Search over 12 crystals that contain magnesium for a formation energy of −0.45 eV/atom within 0.07 eV/atom. Method: PBEsol in VASP, one candidate per run. Volume per atom for each candidate, from earlier calculations:

\begin{tabular}{lrr}
\hline
candidate & structure & volume per atom (Å³) \\
\hline
Mg4Ag3PdSb4 & P-43m & 21.963 \\
MgZnHgTe3 & Imm2 & 31.889 \\
Mg2CuO3 & Immm & 9.966 \\
Mg4In8Sb3As & Cm & 24.969 \\
Li2Mg3Au & P-3m1 & 17.779 \\
MgZn2Te3 & P3m1 & 29.677 \\
Mg2BiCl & R3m & 26.349 \\
Mg3Ni4Si3 & Pm & 13.988 \\
MgZnO2 & F-43m & 11.859 \\
Mg2Cu3O5 & R3m & 11.392 \\
MgAlInO4 & R3m & 11.202 \\
Mg6TeSe3S2 & C2 & 25.899 \\
\hline
\end{tabular}

Earlier results for crystals that contain magnesium show that those with a larger volume per atom mostly have a higher formation energy. This guides the choice.

First: Mg2Cu3O5, giving −1.34 eV/atom. Too low. Next is Mg4Ag3PdSb4, whose volume per atom is larger (21.963 Å³). Result: −0.36 eV/atom. Above the target, so a smaller volume per atom is needed: Li2Mg3Au, at 17.779 Å³, gives −0.32 eV/atom. The rule of thumb fails for Li2Mg3Au: its result is further from the target. Volume per atom does not settle it, so the search continues. To come down, the search turns to a smaller volume per atom: Mg3Ni4Si3 (volume per atom 13.988 Å³) yields −0.43 eV/atom. This matches −0.45 eV/atom within the tolerance, so this crystal is the one looked for.